Using VASP with LDA, we locate the pressure at which GaP (R-3m) reaches a volume per atom of 18.19 Å³ to within 0.10 Å³. The available settings are limited to 0, 4, 8 and 12 GPa.

A first run at 0 GPa gives a value of 19.69 Å³. The current value is too high. Since pressure lowers the volume per atom, the next run uses 4 GPa and gives 18.85 Å³. A straight line through the last two runs reaches the target at about 7.1 GPa. The nearest available setting is 8 GPa, which gives 18.18 Å³. This lies within the tolerance of the target, and the search ends here.